We looked for the biaxial strain in the (001) plane at which the in-plane stress of SiGe2Pb (P-4m2) comes to −0.48 GPa, give or take 0.10 GPa. All runs were done with r2SCAN in VASP. We only have calculations at -1, -0.5, +0.5 and +1 %, so those are the settings to choose from.

The search begins at −1 %, with a result of −1.05 GPa. The value so far is too low. Since more stretching needs more tensile stress, the next setting to try is +0.5 %, which gives 0.51 GPa.

Going by a straight line through the last two runs, the target should be at about −0.45 %. Running at the nearest setting, −0.5 %, gives −0.52 GPa. This lands within the tolerance around the target of −0.48 GPa, so no further runs are needed.